Calculations with PET-OMAD-S in UPET were used to establish the pressure at which SnPbTeSe (R3m) attained a minimum optical phonon frequency of 50 cm⁻¹, with a tolerance of 1 cm⁻¹. The grid of settings comprised 0, 1, 2 and 3 GPa only.

At 3 GPa, the initial calculation yielded 65 cm⁻¹. Since the result from the extreme setting used first was too high, all remaining candidates lay on one side of it. The run with 1 GPa followed and yielded 50 cm⁻¹. This lay close enough to the target of 50 cm⁻¹, and the search stopped after two runs.